For AlInO3 (Cm), I searched for the biaxial strain in the (010) plane that gives a band gap of 3.64 eV within 0.02 eV, using HSE06@PBE in GPAW 26.7.0. All calculations use structures relaxed previously with PBEsol. The setting can only take the values -0.8, 0, +0.8 and +1.6 %.

First run, at 0 %: 3.61 eV. Too low. With a single point the direction is unknown, so a second run at -0.8 %: 3.70 eV. The search ends without a setting inside the tolerance. 3.64 eV lies between the results of the neighbouring settings -0.8 % and 0 %. Of the two, 0 % is closer, with 3.61 eV. Drawing a straight line between both results gives about -0.27 % at the target.